This search uses PBE in GPAW 26.7.0 to find out at which strain along the line at right angles to a shortest lattice vector under uniaxial stress the mean nearest-neighbour distance of GeBiSbTe4 (single layer) comes to 3.0066 Å, within 0.0003 Å. The available settings are limited to -2, -1, 0, +1 and +2 %.

At 0 %, the first result is 3.0050 Å. So far the result is too low, and stretching a crystal usually moves its atoms apart. That points to +1 %, and the run there gives 3.0059 Å.

A linear estimate from the last two runs points to about +1.8 %. The closest setting we can use is +2 %, and it gives 3.0067 Å. That is within tolerance of the target, so the search stops here after three runs.